# Target mean nearest-neighbour distance of ZrHf2TaO8 (Pmm2): search over biaxial strain in the (001) plane

Which biaxial strain in the (001) plane gives ZrHf2TaO8 (Pmm2) a mean nearest-neighbour distance of 2.043 Å, within 0.001 Å? This is determined with MACE-MPA-0 in MACE 0.3.16. Runs are possible only at the following settings: -1, -0.5, 0, +0.5 and +1 %.

At 0 % the result is 2.053 Å. The value so far is too high. Since stretching a crystal usually moves its atoms apart, the next run uses −1 %, which gives 2.043 Å. That is close enough to the target, so the search stops here.